GaAlAs2 (P3m1): mean nearest-neighbour distance as controlled by biaxial strain in the (0001) plane

Target: a mean nearest-neighbour distance of 2.444 Å ± 0.001 Å for GaAlAs2 (P3m1). The setting varied is biaxial strain in the (0001) plane, and each run is a GFN1-xTB calculation in tblite 0.8.0. The available settings are limited to -1.5, -0.75, 0, +0.75 and +1.5 %.

At +0.75 %, the starting point, the result is 2.450 Å. The current value is too high, and stretching a crystal usually moves its atoms apart. The search therefore continued with -0.75 %, which produced 2.436 Å. On a straight-line estimate the target falls at about +0.11 %, so the next run is at the nearest setting, 0 %. It gives 2.444 Å. This meets the target within the tolerance, and the search finished after three runs.